Target: a minimum direct gap of 3.9 eV, within 0.1 eV, among 13 crystals that contain lutetium. Calculations are PBE in VASP 6.6.1, one candidate per run. Earlier calculations give the following formation energies for the candidates:

\begin{tabular}{lrr}
\hline
candidate & structure & formation energy (eV/atom) \\
\hline
LuNbN2F2 & P-4m2 & -2.187 \\
LuTa2AlO8 & P2 & -3.074 \\
La2LuScO6 & P3m1 & -3.374 \\
LuInO3 & C2/m & -2.558 \\
Lu2YAl3O9 & Cmmm & -3.161 \\
KLuTaAlO6 & P4mm & -2.842 \\
LuSbO4 & P2\_12\_12 & -2.301 \\
LuTaO4 & I-4m2 & -3.271 \\
LuGaO3 & R-3 & -2.692 \\
Lu3CuTe2S3 & P-62m & -1.069 \\
LaLuTa2O8 & C2 & -3.255 \\
Lu3TaO7 & Cmmm & -3.400 \\
Lu2MgO4 & I4/mmm & -3.089 \\
\hline
\end{tabular}

Among crystals that contain lutetium, a higher formation energy has mostly gone with a smaller minimum direct gap in earlier results, so I let that guide the choice. The first candidate is Lu3CuTe2S3, and its minimum direct gap comes out as 1.5 eV. The result is below the target, so I picked LuGaO3, with a lower formation energy of −2.692 eV/atom. Result: 3.9 eV. The result for LuGaO3, 3.9 eV, is close enough to 3.9 eV. That took two runs.